**Finding the share of Pd replaced by Cd that gives MgPd3 (I4/mmm) a target lattice parameter a**

This brief looks for the share of Pd replaced by Cd at which MgPd3 (I4/mmm) has a lattice parameter a of 4.0557 Å, to within 0.0200 Å. The calculations use PBE and are run with VASP. For reference, the available settings are 0, 4.17, 8.33 and 16.67 %, and no others.

A first run is made at 16.67 %. The result is 4.2638 Å. A value above the target at the outermost setting leaves settings on one side only. The next, 4.17 %, yields 4.0121 Å. Since the runs at 4.17 % and 16.67 % bracket the target, we try 8.33 %, which lies between them. The result is 4.0895 Å. No setting meets the target of 4.0557 Å. The neighbouring settings 4.17 % and 8.33 % give results on either side of it, and both fall outside the tolerance. Of these, 8.33 % comes closest at 4.0895 Å. Interpolating linearly, the target would be reached at about 6.5 %.